**Which share of Al replaced by Ga gives Al2Au (antifluorite) the lattice parameter a I want**

Goal: a lattice parameter a of 6.042 Å for Al2Au (antifluorite), within 0.005 Å, by adjusting the share of Al replaced by Ga. Calculations: r2SCAN, VASP. The only settings available for runs are 0, 37.5, 50, 75 and 100 %.

First run: 37.5 %, result 6.022 Å.

The value is below the target. To see which direction raises it, I ran 0 % next and got 6.006 Å.

A straight line through the last two runs reaches the target at about 84 %. The nearest setting available is 75 %, which gives 6.051 Å.

The linear estimate from the last two points is about 60 %. I ran the closest available setting, 50 %, and got 6.027 Å.

The two neighbouring settings 50 % and 75 % enclose the target of 6.042 Å, but both results miss it by more than the tolerance. The best I have is 75 %, which gives 6.051 Å. By linear interpolation, the target would sit at about 66 %.